# Which of the elemental crystals has the required elastic constant C12?

Here we search 14 elemental crystals for an elastic constant C12 of 164.56 GPa, allowing 7.00 GPa either way. Every calculation is a vdW-DF-cx run in SIESTA 5.4.2, made for one candidate before moving on.

For each candidate the volume per atom has been calculated before, and the values are listed in the table.

| candidate | volume per atom (Å³) |
|---|---|
| Sn (P6_3/mmc) | 35.9 |
| Ag (bcc) | 17.1 |
| Ir (fcc) | 14.2 |
| In (bcc) | 26.8 |
| Cu (fcc) | 11.5 |
| Ti (fcc) | 16.9 |
| Au (bcc) | 17.5 |
| Au (fcc) | 17.2 |
| Co (fcc) | 10.5 |
| Ti (bcc) | 16.8 |
| W (bcc) | 15.9 |
| Ta (bcc) | 17.8 |
| S (Pm-3m) | 17.1 |
| Si (P6_3/mmc) | 20.6 |

Previous results for elemental crystals suggest that a larger volume per atom generally accompanies a lower elastic constant C12. The choice of candidate is guided by this.

1. The search opens with In, which gives 37.86 GPa.
2. That is too low, so we turn to a crystal with a smaller volume per atom: W, whose volume per atom is 15.9 Å³. It gives 219.61 GPa.
3. A linear estimate from the last two results points to a volume per atom of roughly 19.2 Å³. Among those not yet tried, Ta lies nearest with 17.8 Å³, and we obtain 170.20 GPa.

That matches the target of 164.56 GPa, so this crystal is the one sought.